Dependence of the formation energy of Ga2In3As2P3 (Cm) on share of In replaced by Al

For Ga2In3As2P3 (Cm), the share of In replaced by Al was sought at which the formation energy equalled -0.3425 eV/atom to within 0.0100 eV/atom. The formation energy was calculated with PBE using VASP. Runs were possible only at the following settings: 0, 33.3, 66.7 and 100 %.

At 66.7 %, the initial calculation yielded -0.4113 eV/atom.
Being too low, the result called for a second run, since one run alone did not indicate the direction. At 100 %, the value was -0.4890 eV/atom.
A linear estimate put the target at approximately 37 %. The closest setting that could be used was 33.3 %, where the result was -0.3398 eV/atom.
This value satisfied the tolerance set for the target, and the search finished after three runs in total.

The table below lists each of these runs in the order in which it was performed.

| share replaced (%) | formation energy (eV/atom) |
|---|---|
| 66.7 | -0.4113 |
| 100 | -0.4890 |
| 33.3 | -0.3398 |